Which of these 12 crystals that contain tantalum reaches a density of states near the Fermi level of 0.407 states/eV per atom, to within 0.020 states/eV per atom? To find out, we run r2SCAN calculations in the unnamed code, one crystal after another. From earlier calculations, the volume per atom of every candidate is already known:

| candidate | structure | volume per atom (Å³) |
|---|---|---|
| TaNb6 | I4/mmm | 18.0 |
| Ta3Sb2 | R-3m | 21.2 |
| TaWMoP3 | P3m1 | 14.9 |
| TiTa3Al2C2 | P3m1 | 14.1 |
| TaNbN2 | Pmma | 10.6 |
| Sr2TaBiO6 | P4/mmm | 15.2 |
| HfTaSi | Ima2 | 17.1 |
| TaMo3 | Fm-3m | 16.1 |
| TiTa2N3 | Amm2 | 10.5 |
| TiTaSi2Ge2 | F222 | 15.1 |
| TaWMo2 | Cmm2 | 16.2 |
| Zr2TaSi2 | P4/mbm | 17.6 |

Among crystals that contain tantalum, a larger volume per atom has mostly gone with a higher density of states near the Fermi level in earlier results, and the search uses this to choose candidates.

The first candidate is TiTaSi2Ge2, and its density of states near the Fermi level comes out at 0.269 states/eV per atom. Since we fell short, the next choice is TaWMo2, with a larger volume per atom of 16.2 Å³. Its result is 0.407 states/eV per atom. That matches 0.407 states/eV per atom within the tolerance, so this crystal is the one, found after two runs.